Search over biaxial strain in the (0001) plane for a given mean nearest-neighbour distance of WMoN2 (P3m1)

Aim: find the biaxial strain in the (0001) plane at which the mean nearest-neighbour distance of WMoN2 (P3m1) reaches 2.146 Å, within 0.001 Å. Calculations with LDA in SIESTA 5.4.2 answer this. The available settings are -0.75, 0, +0.75 and +1.5 %. No other setting can be run.

Start at 0 %. The run gives 2.138 Å. Result so far: too low. From physics, stretching a crystal usually moves its atoms apart. The search therefore continues with +0.75 %, which gives 2.142 Å. A linear estimate from the last two runs gives about +1.50 %. The run is made at +1.5 %, the nearest setting. Result: 2.146 Å. The target 2.146 Å is met within the tolerance. The search ends here.